Let me now determine at which pressure the band gap of ScInAsCl (R3m) equals 0.87 eV to within 0.03 eV. I calculate it with r2SCAN+rVV10, running VASP. Keep in mind that the only settings I am able to compute are 0, 2, 4 and 8 GPa.

The first run, at 0 GPa, gives 1.46 eV. My first run used a setting at one end of the range, and the value came out too high. That leaves settings on one side only, so I try 4 GPa next, which gives 1.19 eV. From a straight line through the two latest points I estimate about 8.7 GPa. So I run at 8 GPa, the nearest setting available, and find 0.87 eV. At 8 GPa, with 0.87 eV, the target of 0.87 eV is met after three runs.

The next table gathers the runs described so far, listed in the order I ran them.

```
pressure (GPa)  band gap (eV)
0                        1.46
4                        1.19
8                        0.87
```